The question here is which share of Cl replaced by Br gives NaCl (rock salt) an electronic permittivity of 2.731, within 0.020. I calculated it with PBE in VASP 6.6.1. All structures come from an earlier relaxation with PBEsol. I have 0, 25, 50, 75 and 100 % to choose from when setting up runs, and nothing in between.

At 0 % the result is 2.517.

The next run uses 50 % and gives 2.695. I chose it because the first run, made at the extreme setting, gave a result that was too low, so only settings on one side were left.

That step went the right way but not far enough, so I went further, to 100 %. It gives 2.884.

Between 50 % and 100 % lies the target, so 75 % is next: 2.788.

I stopped here without a setting that works. The neighbours 50 % and 75 % give results on either side of 2.731, and neither falls within the tolerance. 50 % comes closest with 2.695. Interpolating linearly between them gives about 60 %.